Finding the biaxial strain in the (0001) plane that gives TiSiC2 (R3m) a chosen elastic constant C44

Here the elastic constant C44 of TiSiC2 (R3m) should come out at 29.7 GPa, within 0.9 GPa. The unknown is the biaxial strain in the (0001) plane. We search for it with PBEsol runs in Quantum ESPRESSO. Calculations can be run at -0.75, 0, +0.75 and +1.5 %, and at no other setting.

The first run is at 0 %. It gives 23.6 GPa. This falls short of the target. One result alone does not show the direction, so the next run is at -0.75 %. It returns 16.4 GPa. A straight line through the last two runs reaches the target at about +0.64 %. The nearest setting available is +0.75 %. It gives 29.8 GPa. The result falls within the tolerance. No further runs are needed.